The aim was a mean nearest-neighbour distance of 1.9104 Å for TiV3O8 (P2/m), within 0.0020 Å, by varying the pressure. Calculations used PET-OMat-S in UPET 0.3.1. Only 0, 5, 10 and 15 GPa are available as settings for the runs.

We started at 0 GPa. This gives 1.9259 Å. The current result is too high. Because pressure usually brings the atoms closer together, the search moved to 5 GPa, which gave 1.9114 Å. The target was 1.9104 Å, and this result is within the tolerance. The search ended after two runs.